The task was to determine the biaxial strain in the (0001) plane that brings the Fermi velocity of NiAgAsCl (R3m) to 3.488 ×10⁵ m/s within 0.006 ×10⁵ m/s. I used PBEsol in SIESTA 5.4.2 for this. The calculations can only be carried out at -0.8, 0, +0.8 and +1.6 %, so the answer is limited to these settings.

The starting point was 0 %, where the result was 3.443 ×10⁵ m/s.

Since the value was too low and the direction was not yet known, I made a second run at -0.8 %, obtaining 3.490 ×10⁵ m/s.

As this is within the tolerance, no further runs were needed. The search took two runs in total.

Between the runs, exactly 3.488 ×10⁵ m/s would lie at about -0.766 %, by interpolation.